# Finding the thickness of a hydrogen-capped film with (001) faces that gives Ge (diamond) the wanted band gap

We're searching for the thickness of a hydrogen-capped film with (001) faces that gives Ge (diamond) a band gap of 0.626 eV, plus or minus 0.070 eV, by running PBE in GPAW 26.7.0 at several settings. The set of possible runs is limited to 4.3, 7.2, 10.1 and 13 Å.

The first run, at 4.3 Å, gives 2.044 eV. So the opening run was at the edge of the range, and it gave too high a value. There is no room to go further out, which means every remaining candidate is on one side. We take 7.2 Å next and get 1.365 eV. The last step helped but didn't get us there, so we push on to 13 Å, which gives 0.652 eV. This result is within the tolerance, which ends the search.